The question considered is which of 12 crystals that contain gallium reaches a volume per atom of 11.68 Å³, with a tolerance of 0.50 Å³. The volume per atom is computed candidate by candidate, with SevenNet-l3i5+D3(BJ) in SevenNet.

For every candidate, the mean atomic mass is available in advance, as shown here.

| candidate | mean atomic mass (u) |
|---|---|
| Ga2CS (R3m) | 45.88 |
| YGaN2 (C2/m) | 46.66 |
| Al4GaP5 (I-4) | 33.25 |
| Zn3GaInO6 (R3m) | 43.33 |
| Ga4Se3S (Pm) | 68.48 |
| Al2GaAs3 (Imm2) | 58.08 |
| GaIn3N4 (P3m1) | 58.78 |
| Ga5SbAs2P2 (Imm2) | 68.22 |
| Ga3SbO6 (R3) | 42.69 |
| Ga2InSb3 (P6_3mc) | 103.26 |
| Al3Ga2InN6 (P31m) | 34.94 |
| Sc3GaO6 (R3) | 30.06 |

Earlier results for crystals that contain gallium show that those with a higher mean atomic mass mostly have a larger volume per atom. This guides the choice of the next candidate. Ga2CS is taken first. Its volume per atom comes out as 15.75 Å³. To bring the result down, a crystal with a lower mean atomic mass is chosen, namely Al3Ga2InN6 at 34.94 u, and it yields 11.55 Å³. The search is complete: Al3Ga2InN6 reaches 11.55 Å³, within the tolerance.